Finding the isotropic strain that gives MoSi2 (I4/mmm) a chosen pressure

Here we search for the isotropic strain that brings the pressure of MoSi2 (I4/mmm) to 4.8 GPa, to within 2.0 GPa. Each trial is a calculation with PBEsol in the unnamed code. Only -3, -2.5, -2, -1.5, -0.5, +0.5, +1, +2, +2.5 and +3 % are available as settings for the runs, and any answer must be chosen from among them.

Our first calculation, at +2 %, yields −11.4 GPa. Since the result so far is too low and since compressing the lattice raises the pressure, the sensible next step is +0.5 %. Running it gives −3.2 GPa. If we draw a straight line through the two most recent results, it meets the target near −0.96 %. We therefore run at −0.5 %, the closest available setting, and get 3.4 GPa. This is close enough to 4.8 GPa to count as a match, so no further runs are needed. In total we made three runs.